### Status of the search among crystals of space group Pmn2_1 that contain oxygen for a wanted density

Among 12 crystals of space group Pmn2_1 that contain oxygen, I am looking for one with a density of 4.170 g/cm³, within 0.100 g/cm³. I calculate the density one candidate at a time with PBEsol in VASP.

Here is the mean atomic mass of every candidate, known in advance.

```
candidate	mean atomic mass (u)
Ca3MgOF6	24.96
Li2CdSiO4	27.30
LaY2AlO6	43.97
KLaC2O6	29.80
MgGeO2	32.23
La2SeSO	80.97
CdSO4	34.74
YTi2AuO6	47.76
ZnBeO2	26.60
LuTaO4	69.99
YTi2AgO6	38.85
LaLu2AlO6	61.18
```

Earlier results for crystals of space group Pmn2_1 that contain oxygen indicate that the density tends to be higher when the mean atomic mass is higher, so I chose candidates with this in mind. Starting with CdSO4, I get 4.705 g/cm³ for the density. Since the result is too high, I moved to Li2CdSiO4, whose mean atomic mass is lower at 27.30 u. The result is 4.117 g/cm³. I therefore ended the search here, since this is the crystal I set out to find.